Band gap of RbLaTa2O7 (P4/mmm) as a function of biaxial strain in the (110) plane

Runs with PBEsol in VASP are used to find the biaxial strain in the (110) plane at which RbLaTa2O7 (P4/mmm) reaches a band gap of 2.198 eV. A deviation of up to 0.005 eV is accepted. Runs are possible only at 0, +1, +2 and +3 %.

First run: at 0 %, the value is 2.217 eV.

The first run at an extreme setting gave a value that was too high. This leaves settings on one side only. We therefore try +2 %. The result is 2.162 eV.

A straight line through the two latest points suggests +0.7 %. Running at +1 %, as close as the settings allow, gives 2.196 eV.

The result lies within the tolerance. No further runs are needed.